# The band gap of Cd2TeSe (R3m) as a function of biaxial strain in the (0001) plane: locating the target

The question for Cd2TeSe (R3m) is at which biaxial strain in the (0001) plane its band gap reaches 0.881 eV, within 0.006 eV. We are answering it with HSEsol calculations in the unnamed code. Before these calculations, we relaxed all structures with PBE. We can carry out the calculations at -2.4, -1.2, 0, +1.2 and +2.4 %, and at no other settings.

We started at +2.4 % and got 0.900 eV. A value that is too high from the very end of the range narrows things down to one side. Our next run therefore used 0 %, and it returned 0.862 eV. A linear estimate from the last two runs points to about +1.2 %. The nearest available setting is +1.2 %, and it gives 0.883 eV. This is close enough to the target of 0.881 eV, and we stop after three runs.